For HfTi2SiO8 (Pmmm), the lattice parameter a depends on the pressure. We look for the setting that gives 2.9651 Å, within 0.0010 Å, using PBE in CP2K. Not every setting can be computed. The runs are limited to 0, 2.5, 5 and 7.5 GPa.

We start at 0 GPa. The result is 2.9775 Å. Here the result is too high. Since pressure usually shortens the lattice parameters, we can tell where to look rather than guess. The next run uses 2.5 GPa, and it yields 2.9711 Å. Following the straight line through the last two runs leads to about 4.8 GPa. So the next run is at 5 GPa, which yields 2.9647 Å. This meets the target of 2.9651 Å within the tolerance. The search took three runs.

The runs described so far are gathered below. Each row is one run, listed in the order in which it was made.

| pressure (GPa) | a (Å) |
|---|---|
| 0 | 2.9775 |
| 2.5 | 2.9711 |
| 5 | 2.9647 |